The question is simple to state: what biaxial strain in the (110) plane gives NbAs (I4_1md) a strain normal to the plane of −1.61 %, to within 0.20 %? Calculations with CHGNet 0.3.0 in the chgnet package provide the answer. I can only run the calculation at the following settings: -2, -1, +1 and +2 %.

The first run, at −2 %, gives 2.91 %.

My result is too high at this point. Since a crystal that is stretched in a plane usually gets thinner across it, the next setting should be −1 %. It gives 1.54 %.

A linear estimate based on the last two runs gives about +1.3 %. Since +1 % is the nearest setting available, I run it and find −1.24 %.

Going in the same direction, I try +2 % next, since the last step did not go far enough. It gives −2.19 %.

Neither +1 % nor +2 % gives a result within the tolerance, although the target of −1.61 % lies between them and no setting is available in between. The closest is +1 % with −1.24 %. Interpolating linearly, I estimate that the target is reached at about +1.4 %.

For reference, here are all the runs from this section, in the order I carried them out.

```
strain (%)  normal strain (%)
−2                       2.91
−1                       1.54
1                       −1.24
2                       −2.19
```